At which biaxial strain in the (100) plane does the volume per atom of Fe5Ni2Pt3 (P4/mmm) reach 11.78 Å³, within 0.02 Å³? I answer this question with EAM calculations in LAMMPS 22 Jul 2025. The settings at which I am able to carry out runs are -4.5, -3, -1.5 and 0 %.

I begin at 0 %, which gives 12.14 Å³.

My result is too high at this point. Since stretching a crystal usually gives it more volume, the next setting should be -3 %. It gives 11.88 Å³.

The linear estimate from the last two runs puts the target at about -4.2 %. The nearest setting I can use is -4.5 %, and there I get 11.77 Å³.

That meets the tolerance, and the search is complete.